Runs with PBEsol in the unnamed plane-wave code are used to locate the share of C replaced by Ga at which the lattice parameter c of Ge7SnC4 (Cm) equals 8.87 Å, within 0.05 Å. The calculations can be done at 0, 8.33, 12.5 and 25 % and at no other settings.

At 12.5 % the first run gives 8.72 Å.
Result too low, direction unknown from one point. Run at 25 % gives 8.96 Å.
Search ended without a match. The results for 12.5 % and 25 %, which are neighbouring settings, lie on either side of 8.87 Å, both outside tolerance. 25 % is closest at 8.96 Å. Interpolated setting for the target: about 20.3 %.